### Finding the shear strain between [0001] and [11-20] that gives Ba2SrF6 (P-3m1) a wanted mean nearest-neighbour distance

For Ba2SrF6 (P-3m1), we look for the shear strain between [0001] and [11-20] that brings the mean nearest-neighbour distance to 2.557 Å, within 0.001 Å. Each setting is calculated with PBEsol, using the unnamed plane-wave code. Possible runs are restricted to the settings 0, +1.12, +2.25 and +3.38 %.

We start at +3.38 % and obtain 2.551 Å.
First run: extreme setting, value too low. Only the settings on one side remain, so +2.25 % comes next. Result: 2.554 Å.
A straight line through the last two runs reaches the target at about +1.1 %. The nearest available setting is +1.12 %, which gives 2.557 Å.
The run at +1.12 % gives 2.557 Å, close enough to 2.557 Å. The search is finished after three runs.